This search fixes the strain along [11-20] under uniaxial stress for which AlGa2In3N6 (P3m1) reaches a density of 6.058 g/cm³, give or take 0.009 g/cm³. Calculations: PET-OMat-S, UPET. The setup allows runs at -3, -1.5, 0, +1.5 and +3 % and at no other settings.

Starting point +3 %. Result: 5.931 g/cm³. So far the value is too low, and stretching a crystal usually lowers its density. This points to +1.5 % as the next setting. It gives 5.971 g/cm³. A straight line through the last two runs reaches the target at about −1.8 %. The nearest available setting is −1.5 %, and it gives 6.059 g/cm³. This is within the tolerance, so the search stops here.